**The biaxial strain in the (0001) plane at which MoS2 (P6_3/mmc) reaches a target in-plane stress**

The in-plane stress of MoS2 (P6_3/mmc) is to be brought to 5.32 GPa, within 0.60 GPa, by adjusting the biaxial strain in the (0001) plane. Each setting is calculated with SevenNet-l3i5+D3(BJ) using SevenNet. Calculations are available only at the following settings: -2, -1, +1 and +2 %.

At -1 %, the first run yields -2.93 GPa.

It is known that more stretching needs more tensile stress. With the current value too low, the next run therefore uses +2 % and returns 4.97 GPa. The result agrees with the target of 5.32 GPa within the tolerance, so the search stops here.